Here is how I searched 9 crystals that contain oxygen for a formation energy of -2.134 eV/atom, within 0.030 eV/atom. The runs used r2SCAN+D4 in the unnamed code, one candidate at a time. Here are the candidates with their known mean atomic masses:

| candidate | mean atomic mass (u) |
|---|---|
| V2O5 (C2/m) | 26.0 |
| Na2CrO4 (Cmcm) | 23.1 |
| V2O5 (Pmmn) | 26.0 |
| CaO (CsCl type) | 28.0 |
| ZnWO4 (P2/c) | 52.2 |
| PbZrO3 (Amm2) | 69.3 |
| SrO2 (Pnma) | 39.9 |
| Li2O2 (P6_3/mmc) | 11.5 |
| V2O5 (P2_1/m) | 26.0 |

The choice follows a trend seen for crystals that contain oxygen: where the mean atomic mass is higher, the formation energy is mostly lower.

First up was ZnWO4. The result was -2.175 eV/atom.

The result was below the target. So I went to a lower mean atomic mass and chose SrO2 (39.9 u). That gave -2.116 eV/atom.

That matches -2.134 eV/atom within the tolerance. This is the one. It took two runs.